Candidates for a given degree of spin polarisation near the Fermi level among crystals that contain copper

Among 8 crystals that contain copper, a crystal with a degree of spin polarisation near the Fermi level of 86 %, within 2 %, is sought. Candidates are calculated one after the other with PBEsol in GPAW.

Below, the candidates are listed together with their mean nearest-neighbour distance, known from earlier calculations.

```
candidate   structure  mean nearest-neighbour distance (Å)
CoNiCu           I4mm                                 2.43
CoCu             R-3m                                 2.46
MnCu2Sn          Cmcm                                 2.62
TiCuPbH6        F-43m                                 1.85
CrCuSe2           R3m                                 2.39
Mn2CuSn          Ama2                                 2.54
Ba2CuI2Cl4     I4/mmm                                 2.64
FeCu             R-3m                                 2.49
```

In choosing candidates, use is made of earlier results for crystals that contain copper, in which a lower degree of spin polarisation near the Fermi level was mostly found where the mean nearest-neighbour distance was larger.

A first calculation was made for CoNiCu, giving 64 %. Since the result was too low, CrCuSe2 was chosen next for its smaller mean nearest-neighbour distance of 2.39 Å. A value of 85 % was obtained. The target of 86 % is met by this crystal, so the search is ended here.